A wanted formation energy among crystals that contain lead: search notes

I go through 11 crystals that contain lead one by one, calculating the formation energy with PBE in VASP, until one is within 0.100 eV/atom of -2.143 eV/atom. Earlier calculations give the following mean nearest-neighbour distance for the candidates:

```
candidate   structure  mean nearest-neighbour distance (Å)
Sr2SnPbO6      P4/mmm                               2.2440
Pd5GePb           R3m                               2.5771
Ta6GaPb          Pm-3                               2.6903
Sr2ZrPbO6        Pmm2                               2.1873
GePb8C           Imm2                               2.8080
SnPbTeSe       P4/mmm                               3.1636
Rh6GePb         P-6m2                               2.7310
Ca4Cu2PbBi       R-3m                               3.1600
ZrTi2Pb3S9      P-3m1                               2.5179
TiNbPb2O6      P4/mmm                               2.1572
MnCoNiPb        F-43m                               2.6707
```

I go by a trend from earlier results for crystals that contain lead: the ones with a larger mean nearest-neighbour distance mostly also have a higher formation energy. I start with Ca4Cu2PbBi: -0.402 eV/atom. Too high. I switch to a smaller mean nearest-neighbour distance, choosing Pd5GePb at 2.5771 Å: -0.160 eV/atom. Against the rule of thumb, Pd5GePb takes me further from the target. The mean nearest-neighbour distance alone does not decide it, and I go on. Since the value is too high, I pick TiNbPb2O6, whose mean nearest-neighbour distance is smaller at 2.1572 Å. Result: -2.182 eV/atom. It matches -2.143 eV/atom within the tolerance, so this is the crystal I wanted.